The candidates are 10 crystals of space group P-43m, and the target is a longitudinal speed of sound of 4.557 km/s, within 0.080 km/s. Calculations with GFN1-xTB in tblite 0.8.0 treat them one at a time. The mean atomic mass of each candidate is already known and listed below.

| candidate | mean atomic mass (u) |
|---|---|
| Si5Ge3 | 44.79 |
| In4P3N | 70.78 |
| SiGe4Sn3 | 84.34 |
| In4AsP3 | 78.39 |
| Al4As3P | 45.46 |
| Si5Sn3 | 62.07 |
| Ag3AuCl4 | 82.80 |
| Ga3InAs4 | 77.96 |
| Al3InP4 | 39.96 |
| Ge7C | 65.05 |

For crystals of space group P-43m, earlier results link a higher mean atomic mass with a lower longitudinal speed of sound in most cases, which indicates where to look next. For Al3InP4, the first candidate, the result is 6.154 km/s. This is too high, so a crystal with a higher mean atomic mass is next: Ge7C, with 65.05 u. It gives 5.107 km/s. Joining the last two points by a straight line gives about 78.23 u as the mean atomic mass for the target. Among those left, In4AsP3 at 78.39 u is nearest, with a result of 4.385 km/s. A linear estimate from the last two results places the target near a mean atomic mass of 75.21 u. The closest remaining candidate is Ga3InAs4 (77.96 u), which yields 4.173 km/s. Ga3InAs4 does not follow the rule of thumb, since its result lies further from the target. Factors besides the mean atomic mass play a part, and the search continues. A value that is too low calls for a lower mean atomic mass, so In4P3N, whose mean atomic mass is 70.78 u, is calculated next, giving 4.548 km/s. After five runs, In4P3N gives 4.548 km/s and meets the target.